**Target density of ZrHf3N4 (Imm2): search over the strain along [010] under uniaxial stress**

We search for the strain along [010] under uniaxial stress that gives ZrHf3N4 (Imm2) a density of 12.095 g/cm³ within 0.020 g/cm³. The density is calculated with PBE in VASP. Only the settings -2, -1, 0, +1 and +2 % are available for calculation.

A first calculation at 0 % gives 12.015 g/cm³. The search has so far given a value that is too low. We used the fact that stretching a crystal usually lowers its density to choose the next setting. That setting is −2 %. The result is 12.167 g/cm³.

A linear estimate gives about −1.1 %. The nearest setting that can be used is −1 %. It gives 12.090 g/cm³. The target is met within the tolerance. The search ends with this run.

The table below summarizes the runs described above in their original sequence.

```
strain (%)  density (g/cm³)
0                    12.015
−2                   12.167
−1                   12.090
```